We seek, among 11 crystals of three elements, a crystal with an effective electron mass of 1.31 mₑ to within 0.07 mₑ. Each candidate is calculated in turn with PBEsol, using VASP.

Previous calculations have already established the minimum direct gap of the candidates, and these values are listed here.

```
candidate     structure  minimum direct gap (eV)
TiNiSi     half-Heusler                    1.256
GaIn3N4            R-3m                    0.371
Y3ClO4           P4/mmm                    2.034
CdSiO3              R32                    2.177
SrTiO3             I4/m                    2.927
Zr2GeO6            C222                    4.708
Hf3SnO8            P3m1                    3.884
TaGaO4         I4_1/amd                    3.694
NaO3F             P2_13                    2.726
Sc3SbO6              R3                    2.721
Zn2HgS3           I-4m2                    0.885
```

The candidates are chosen with a rule drawn from earlier results for crystals of three elements, in which those with a larger minimum direct gap have mostly shown a larger effective electron mass.

The first candidate is TiNiSi, whose effective electron mass comes out as 0.85 mₑ. As the last result is too low, we move to Y3ClO4, whose minimum direct gap is larger at 2.034 eV, and obtain 0.50 mₑ. That Y3ClO4 moves the result away from the target runs against the rule of thumb and indicates that more than the minimum direct gap is involved. The search continues from here. Since the result falls short of the target, we turn to a larger minimum direct gap and take SrTiO3, with 2.927 eV, which gives 1.82 mₑ. A straight line through the last two results puts the target at a minimum direct gap of about 2.582 eV. Of the candidates left, Sc3SbO6 comes nearest, with 2.721 eV, and it gives 1.31 mₑ. The value lies within the tolerance, so this is the crystal the search was meant to find.